### KTlS2 (R-3m): which pressure gave the width of the top valence band we were after

What we set out to find was the pressure that brought the width of the top valence band of KTlS2 (R-3m) to 0.87 eV within 0.02 eV, using PBEsol calculations in the unnamed code. Only the settings -2, -1, 0, 0.9, 2.1, 4.5, 9, 15, 22.5 and 30 GPa are admissible for the calculations.

We opened with a run at 0 GPa. It returned 0.50 eV. The value so far was too low. One point could not tell us the direction, so a second run at 0.9 GPa was needed, and it gave 0.52 eV. Joining the last two results with a straight line pointed to about 16.65 GPa for the target. The run at 15 GPa, the nearest available setting, gave 0.74 eV. Going by a straight line through the two latest results, the target sat at roughly 23.33 GPa. The closest setting on offer was 22.5 GPa, which came out at 0.83 eV. The direction was right but the step was too short. The next run, further on at 30 GPa, gave 0.88 eV. This was close enough to 0.87 eV, so no further runs were needed. By interpolation between the runs, the setting for exactly 0.87 eV was about 28.500 GPa.